We seek the share of S replaced by Se at which NbSnS4 (P2/m) has a lattice parameter b of 3.57 Å, to within 0.01 Å. The answer comes from PBE+D3(BJ) calculations run in VASP 6.6.1. The accessible settings are limited to 0, 25, 50, 75 and 100 %.

The search begins at 75 %, which yields 3.61 Å. The result lies above the target. A single run gives no direction, so the next run is at 25 %. This yields 3.53 Å.

Fitting a straight line through the last two runs suggests about 50 %. At 50 %, the nearest available setting, the value is 3.54 Å. No available setting meets the target of 3.57 Å. The results for 50 % and 75 % lie on either side of it. 50 % comes closest, at 3.54 Å. Linear interpolation places the target near 61 %.